# Screening of point defects in crystals that contain hafnium for a target maximum gap near the Fermi level

I wanted to find out which of 12 point defects in crystals that contain hafnium had a maximum gap near the Fermi level of 3.5 eV, within 0.1 eV. The candidates were calculated one at a time with PBEsol in VASP.

Before the search, the distance to the site's neighbours of each candidate was collected from earlier calculations:

| candidate | crystal structure | defect | mean distance to neighbours (Å) |
|---|---|---|---|
| HfCoBi | half-Heusler | Ni-doped, cell of 24 atoms | 2.67 |
| Ba2HfTiO6 | Fm-3m | Sr-doped, cell of 40 atoms | 2.84 |
| SrHfO3 | I4/mcm | F-doped, cell of 30 atoms | 2.20 |
| HfSnO4 | Cmmm | Sb-doped, cell of 24 atoms | 2.10 |
| HfZnCu2Se4 | I-4 | Ga-doped, cell of 32 atoms | 2.52 |
| Zr3HfO8 | Amm2 | Nb-doped, cell of 24 atoms | 2.00 |
| Hf2SN2 | P6_3/mmc | As-doped, cell of 30 atoms | 2.97 |
| HfTiO4 | I-4m2 | Zr-doped, cell of 30 atoms | 2.07 |
| ZrHf2S6 | – | P-doped, sheet, cell of 27 atoms | 2.54 |
| ZrHfO4 | P2_1/m | In-doped, cell of 24 atoms | 2.22 |
| ZrHf3O8 | P-4m2 | 8.33% Bi | 2.20 |
| Hf2SiSnO8 | I-4m2 | Zr-doped, cell of 24 atoms | 2.06 |

The choice was guided by earlier results for point defects in crystals that contain hafnium, in which a larger distance to the site's neighbours was mostly found together with a smaller maximum gap near the Fermi level. First, ZrHf3O8 with 8.33% Bi was calculated, giving a maximum gap near the Fermi level of 3.1 eV. Since the result was below the target, I moved to a smaller distance to the site's neighbours and took Sb-doped HfSnO4 (2.10 Å). This gave 1.5 eV. With Sb-doped HfSnO4, the value moved away from the target instead of toward it. This showed that the distance to the site's neighbours alone did not decide the result, and the search was continued. To bring the value up, a candidate with a smaller distance to the site's neighbours was needed. The choice was Zr-doped Hf2SiSnO8, at 2.06 Å, and its result was 3.5 eV. Since this was close enough to 3.5 eV, this crystal was the one looked for and the search ended after three runs.